A search among crystals that contain zinc for a given longitudinal speed of sound

Among 11 crystals that contain zinc, one with a longitudinal speed of sound of 3.50 km/s, within 0.20 km/s, is sought. Calculations with SevenNet-0 in SevenNet 0.13.0 are run one candidate at a time.

Earlier calculations give the mean nearest-neighbour distance of each candidate. The table lists these values.

| candidate | mean nearest-neighbour distance (Å) |
|---|---|
| ZnTe (wurtzite) | 2.68 |
| BaZn (CsCl type) | 3.57 |
| ZnIn4CdO8 (F-43m) | 2.16 |
| Mg2Zn3CdO6 (Cm) | 2.01 |
| Zn3O4 (Fd-3m) | 2.00 |
| MgZnCd2O4 (P3m1) | 2.07 |
| Zn7HgTe2S6 (P3m1) | 2.41 |
| ZnCdSi2Bi4 (I-4) | 2.76 |
| MgZnGe2O6 (R3) | 1.92 |
| TiZn3 (Cu3Au type) | 2.78 |
| MgZnGa4O8 (F-43m) | 2.00 |

We choose candidates using a trend in earlier results for crystals that contain zinc. In these, the longitudinal speed of sound is mostly lower when the mean nearest-neighbour distance is larger.

MgZnCd2O4 is the first candidate. It gives 5.01 km/s.

Since the value is too high, we move to a larger mean nearest-neighbour distance. The candidate is Zn7HgTe2S6 (2.41 Å), which gives 4.13 km/s.

A straight line through the last two points suggests a mean nearest-neighbour distance of about 2.65 Å. The candidate left that comes nearest is ZnTe, with 2.68 Å. It gives 3.41 km/s.

The value fits the target within the tolerance. The search ends after three runs.